Among 13 crystals that contain zirconium, one is sought whose volume per atom equals 16.387 Å³ to within 0.700 Å³. Candidates are calculated one by one with PBE in VASP.

The mean atomic mass of each candidate is already known and is listed below.

\begin{tabular}{lrr}
\hline
candidate & structure & mean atomic mass (u) \\
\hline
KLaZr2O6 & Fm-3m & 45.6 \\
ZrTi2Pb3Se9 & P-3m1 & 101.3 \\
Zr2Zn5Pd5 & Cm & 86.8 \\
ZrHfAlNi & F-43m & 88.8 \\
ZrH2 & fluorite & 31.1 \\
ZrTiNb2B8 & Cmmm & 34.3 \\
Zr2Ni12P7 & P-6 & 52.6 \\
Zr2NbGeO8 & P-4m2 & 39.7 \\
ZrFeRe & Amm2 & 111.1 \\
ZrPbSe3 & P4mm & 107.1 \\
Zr3Fe3Si10Ge2 & P2 & 48.2 \\
NaLiZrMoO6 & R3 & 31.3 \\
ZrFe2 & cubic Laves & 67.6 \\
\hline
\end{tabular}

For crystals that contain zirconium, earlier results indicate that the volume per atom is mostly larger where the mean atomic mass is higher. This serves as a guide.

For the first candidate, ZrFe2, the calculated volume per atom is 14.451 Å³. The value lies below the target. Next comes Zr2Zn5Pd5, which has a higher mean atomic mass, namely 86.8 u, and gives 16.471 Å³. This crystal fulfils the condition. The search ends after two runs.